The aim is to find, among 14 crystals of two elements, one with a longitudinal speed of sound of 3.19 km/s to within 0.30 km/s. Candidates are calculated one after another using PBEsol+D3(BJ) in GPAW 26.7.0. Known from earlier calculations, the mean nearest-neighbour distance of the candidates is as follows.

| candidate | structure | mean nearest-neighbour distance (Å) |
|---|---|---|
| MgO | rock salt | 2.09 |
| CaHg | CsCl type | 3.17 |
| GaN | zinc blende | 1.96 |
| Li2S | P6_3/mmc | 2.27 |
| SrHg | CsCl type | 3.34 |
| GaAs | wurtzite | 2.44 |
| Li2S | antifluorite | 2.42 |
| BaHg | CsCl type | 3.48 |
| LiH | rock salt | 1.96 |
| AlAs | wurtzite | 2.44 |
| Al2Au | antifluorite | 2.58 |
| GaBi | zinc blende | 2.71 |
| GaSb | zinc blende | 2.62 |
| ZnO | rock salt | 2.12 |

Previous results show a trend within crystals of two elements: a larger mean nearest-neighbour distance mostly goes with a lower longitudinal speed of sound. The search uses this to choose.

The search starts with Al2Au, whose longitudinal speed of sound is found to be 4.80 km/s.

This is too high, so a crystal with a larger mean nearest-neighbour distance comes next: GaBi, whose mean nearest-neighbour distance is 2.71 Å. It gives 3.18 km/s.

The result matches the target of 3.19 km/s within the tolerance, so this is the crystal that was looked for.